This memo records a search among 16 crystals that contain oxygen for a mean nearest-neighbour distance of 1.8984 Å within 0.0100 Å, calculating one candidate at a time with PBEsol in Quantum ESPRESSO 7.5.

Each candidate's mean atomic mass is available in advance, as listed:

| candidate | structure | mean atomic mass (u) |
|---|---|---|
| CrMoO6 | Amm2 | 30.5 |
| Li7InO4 | Pmmm | 18.9 |
| CaLa2FeO6 | R-3 | 47.0 |
| V2PbO6 | Pnma | 45.0 |
| AsNO | Cc | 35.0 |
| KHf2BiO6 | Amm2 | 70.1 |
| CdSeO3 | Pnma | 47.9 |
| ScBiO3 | P4mm | 60.4 |
| Li2ZrSeO6 | R3 | 28.0 |
| LaTiO3 | P3m1 | 47.0 |
| SrSeO4 | F-43m | 38.4 |
| Li2TiMoO4 | P-6m2 | 27.7 |
| HfSnO3 | R3m | 69.0 |
| AgAu3O2 | R-3m | 121.8 |
| MgZn3O4 | Cm | 35.6 |
| SrSc2NbO6 | R32 | 36.6 |

Among crystals that contain oxygen, mean atomic mass and mean nearest-neighbour distance mostly rise together in earlier results: a higher mean atomic mass goes with a larger mean nearest-neighbour distance. The search uses this.

The first candidate is CaLa2FeO6, with a mean nearest-neighbour distance of 2.0168 Å.

To bring the value down, a crystal with a lower mean atomic mass is taken: Li2TiMoO4, at 27.7 u. Its result is 2.0377 Å.

The result for Li2TiMoO4 moved away from the target, contrary to the rule of thumb. The mean atomic mass is therefore not the only factor. The search continues. To bring the value down, a crystal with a lower mean atomic mass is taken: Li7InO4, at 18.9 u. Its result is 1.8989 Å.

This crystal satisfies the requirement, so no further candidates are checked. Total: three runs.